At which pressure does the minimum direct gap of Ti2O3 (R-3m) come to 1.966 eV, within 0.020 eV? I tried to answer this with GLLB-SC calculations in GPAW 26.7.0. I used crystal structures that had already been relaxed with PBE. I could only run the calculations at 0, 1.5, 3 and 6 GPa, so the answer has to come from those settings.

At 0 GPa, the result is 2.047 eV.

At the edge of the available range, the first setting gives a value above the target. The search is thus restricted to one side. Setting 1.5 GPa is tried next and yields 1.960 eV.

That result lies within the tolerance, so two runs were all it took.